At which strain along [100] under uniaxial stress does the minimum direct gap of Hf2SiGeO8 (I-4) reach 4.776 eV, within 0.002 eV? We answer this with calculations using PBEsol in Quantum ESPRESSO. The runs are limited to -3, -1.5, 0, +1.5 and +3 %.

We start at +1.5 %. The result is 4.616 eV. The value is too low. To find the direction, we try 0 %. This gives 4.709 eV. A straight line through the last two runs reaches the target at about -1.1 %. The nearest available setting is -1.5 %. It gives 4.771 eV.

The last change helped, but not enough. We go on to -3 %, which gives 4.777 eV. The tolerance is met. The search took four runs in total. By interpolation between the runs, the value 4.776 eV lies at about -2.75 %.